# Finding the pressure at which Nb2AlC (P6_3/mmc) reaches a wanted c-axis phonon-limited resistivity at 300 K

At which pressure does the c-axis phonon-limited resistivity at 300 K of Nb2AlC (P6_3/mmc) reach 54.12 μΩ cm, within 0.20 μΩ cm? We answer this with PBEsol calculations in the unnamed plane-wave code. Runs can be performed at 0, 2, 4 and 6 GPa, but not at any intermediate setting.

At 0 GPa, the first result is 56.50 μΩ cm.

The first run used an end setting of the range and gave a value that is too high, so only settings on one side remain. We therefore continue with 2 GPa, which gives 55.31 μΩ cm.

The last two runs suggest, on a straight line, a setting of about 4.0 GPa. We use 4 GPa and get 53.99 μΩ cm.

The result falls within the tolerance, and no further runs are needed.